This entry records a search for the biaxial strain in the (001) plane that brings the density of MnN (I-4m2) to 5.714 g/cm³, with a tolerance of 0.006 g/cm³. Each run uses PBE in VASP. The settings open to calculation are limited to -1.5, -0.75, 0, +0.75 and +1.5 %.

The initial calculation, at 0 %, returns 5.754 g/cm³.

At this stage the result is too high. It is known that stretching a crystal usually lowers its density, so the search moved to +0.75 %, which gave 5.727 g/cm³.

The change was in the right direction but insufficient. At +1.5 %, further along, the result is 5.698 g/cm³.

Neither +0.75 % nor +1.5 % gives a result within the tolerance, although the target, 5.714 g/cm³, lies between them. The closer of the pair is +0.75 %, at 5.727 g/cm³. Interpolating linearly between them gives an estimate of about +1.09 %.

Below is the full set of runs, listed in the order performed.

| strain (%) | density (g/cm³) |
|---|---|
| 0 | 5.754 |
| 0.75 | 5.727 |
| 1.5 | 5.698 |